Search over the biaxial strain in the (010) plane for a target volume per atom of Ti4W3MoSi8 (Pm)

The question addressed here was at which biaxial strain in the (010) plane the volume per atom of Ti4W3MoSi8 (Pm) would equal 14.434 Å³ to within 0.010 Å³. It was answered with SevenNet-l3i5 calculations in SevenNet. The grid of settings comprised -0.8, 0, +0.8 and +1.6 % only.

At 0 %, the initial calculation yielded 14.507 Å³. The run so far had given a value that was too high. The next setting, −0.8 %, was taken on the side indicated because stretching a crystal usually gives it more volume. It yielded 14.428 Å³. This agreed with the target of 14.434 Å³ within the tolerance, and no more runs were needed after two runs.